At which strain along [010] under uniaxial stress does the band gap of Mg2SiGeN4 (Pc) come to 3.251 eV, within 0.009 eV? The question is addressed by calculations with PBE, carried out in Quantum ESPRESSO. Calculations are available only at -1.5, -0.75, 0, +0.75 and +1.5 %, so the question can be answered only for these settings.

At 0 %, the initial calculation yields 3.321 eV.

Too high a value after one run leaves the direction open, so -1.5 % is tried next and gives 3.397 eV.

According to a linear estimate from the last two runs, the target lies at about +1.38 %. A run at the nearest available setting, +1.5 %, gives 3.233 eV.

With the target enclosed by the values at 0 % and +1.5 %, a run at the intermediate setting +0.75 % follows. The result is 3.279 eV.

The target 3.251 eV falls between the results for +0.75 % and +1.5 %, which are adjacent settings. Both miss the tolerance. Closest: +1.5 %, at 3.233 eV. A straight line between the two results crosses the target near +1.21 %.